Finding the strain along [0001] under uniaxial stress that gives Ga2In3AsP4 (R3m) a chosen band gap

At which strain along [0001] under uniaxial stress does the band gap of Ga2In3AsP4 (R3m) reach 0.28 eV, within 0.01 eV? PBE calculations in VASP answer this. Runs are possible at -1.5, -0.75, 0, +0.75 and +1.5 %, and at no other setting.

We begin with 0 %. The result is 0.30 eV.
This exceeds the target, and one point cannot tell the direction. A second run at +1.5 % gives 0.21 eV.
Between 0 % and +1.5 % the value crosses the target, so we pick +0.75 %. The result is 0.25 eV.
We find no setting that satisfies the tolerance. The target 0.28 eV falls between the results of the adjacent settings 0 % and +0.75 %. The nearer one is 0 %, at 0.30 eV, and a straight line through both results crosses the target at about +0.30 %.